To find where the volume per atom of TiPBr (P-6m2) comes to 22.53 Å³, within 0.06 Å³, we vary the biaxial strain in the (0001) plane and calculate each setting with r2SCAN+rVV10 in VASP 6.6.1. Each candidate setting must come from this list: -1.5, -0.75, 0, +0.75 and +1.5 %.

Starting at 0 %, we get 23.06 Å³. The current value is too high. It is known that stretching a crystal usually gives it more volume, so the search shifts to −1.5 % and finds 22.50 Å³. At −1.5 %, the result of 22.50 Å³ lies within the tolerance, and the search ends after two runs.